Using LDA in GPAW, I looked for the share of Mg replaced by Cd at which the density of CaMg2Sb2 (P-3m1) equals 6.353 g/cm³ to within 0.100 g/cm³. I could only run the calculations at 0, 25, 50, 75 and 100 %, so the answer has to come from those settings.

I started at 50 % and got 5.252 g/cm³. Since the value is too low and one run cannot show the direction, I added a run at 0 %. It gives 4.135 g/cm³.

By a straight line through the last two points, the target should lie around 99 %. At 100 %, the nearest setting, the result is 6.342 g/cm³. That result lies within the tolerance, so three runs were all it took.